Finding a wanted mean nearest-neighbour distance among crystals of four elements

The task is to find, among 10 crystals of four elements, one with a mean nearest-neighbour distance of 2.60 Å, to within 0.02 Å. Each candidate needs its own LDA calculation in Quantum ESPRESSO.

For each candidate you already know the mean atomic mass, as listed here.

| candidate | structure | mean atomic mass (u) |
|---|---|---|
| YSc2InO6 | R3 | 39 |
| CaZrSeO2 | P4/mmm | 48 |
| Ca2TiNbO6 | P4/mmm | 32 |
| BaCuSeF | P4/nmm | 75 |
| Ba2ZrHfO6 | P4/mmm | 64 |
| La2GaInO6 | R-3 | 56 |
| LaYI2O2 | Imma | 86 |
| TiAlAgIr | F-43m | 94 |
| Ba2CuBrO2 | R-3m | 75 |
| Hf2TiNb3N6 | P3m1 | 64 |

Among crystals of four elements, those with a higher mean atomic mass mostly have a larger mean nearest-neighbour distance in earlier results, and this guides our choice.

For CaZrSeO2, the first candidate, you obtain 2.33 Å. Since the value falls short of the target, Ba2CuBrO2 comes next, with a higher mean atomic mass of 75 u. It gives 2.29 Å. The rule of thumb fails for Ba2CuBrO2, whose result lies further from the target. Other factors besides the mean atomic mass matter, and the search continues. To raise the value, you take TiAlAgIr, with a higher mean atomic mass (94 u), and obtain 2.67 Å. Joining the last two results by a straight line, you expect the target at a mean atomic mass of about 90 u. You pick LaYI2O2, at 86 u, and get 2.61 Å. That matches the target of 2.60 Å, and the search ends after four runs.